## Search over strain along [010] under uniaxial stress for the density of PdPtGe2 (P2_1/m)

Question: at which strain along [010] under uniaxial stress does the density of PdPtGe2 (P2_1/m) reach 11.65 g/cm³, within 0.01 g/cm³? The answer is obtained from PBEsol calculations in GPAW 26.7.0. Calculations are available only at -3, -1.5, 0, +1.5 and +3 %.

The search begins at 0 % with a result of 11.58 g/cm³. It is known that stretching a crystal usually lowers its density. As the value so far is too low, the search continued with -1.5 %. The result was 11.62 g/cm³. A straight line through the last two results puts the target near -2.6 %. At -3 %, the nearest setting available, the value is 11.65 g/cm³. The deviation from the target 11.65 g/cm³ is within the tolerance, so the search stops here.